At which strain along [001] under uniaxial stress does the band gap of ScNbO4 (P2/c) come to 6.113 eV, within a tolerance of 0.003 eV? Calculations with HISS, carried out in the unnamed plane-wave code, are used to answer this. Runs were possible at -2, -1, 0, +1 and +2 % only, and the discussion below is confined to these settings.

The search begins at 0 %, where the result is 6.092 eV. As the value falls short of the target and the direction of change is not yet known, a second run is carried out at −2 %. It gives 6.112 eV. This is sufficiently close to the target value of 6.113 eV, and the search ends here.